At which biaxial strain in the (0001) plane does the density of TiS (NiAs type) reach 4.72 g/cm³, within 0.01 g/cm³? This was determined with LDA calculations in the unnamed code. At 0, +0.75, +1.5 and +2.25 %, and at no other setting, runs could be performed.

At 0 %, the initial value is 4.77 g/cm³. Because stretching a crystal usually lowers its density, a result that is too high points to +0.75 % as the next setting. That run gives 4.72 g/cm³. This meets the target: at +0.75 % the value is 4.72 g/cm³, after two runs in total.